Which of these 12 crystals of space group R-3c that contain oxygen has a volume per atom of 14.768 Å³, within 0.100 Å³? I answered this with MACE-MPA-0 calculations in MACE, one candidate after another.

Each candidate is listed with its mean atomic mass, known beforehand.

| candidate | mean atomic mass (u) |
|---|---|
| Al2O3 | 20.39 |
| ScGaO3 | 32.54 |
| ScInO3 | 41.55 |
| LaLuO3 | 72.38 |
| Ga2O3 | 37.49 |
| ScCoO3 | 30.38 |
| ZnSiO3 | 28.29 |
| NbCuO3 | 40.89 |
| ScAlO3 | 23.99 |
| ScTiO3 | 28.16 |
| ScBO3 | 20.75 |
| LaRhO3 | 57.96 |

For crystals of space group R-3c that contain oxygen, earlier results suggest that the volume per atom is mostly larger when the mean atomic mass is higher. I pick the next candidate with this in mind. The first run, on Ga2O3, gives 9.960 Å³. That is too low, so I take a crystal with a higher mean atomic mass: LaLuO3, with 72.38 u. It gives 14.754 Å³. That matches the target of 14.768 Å³, so the search ends here after two runs.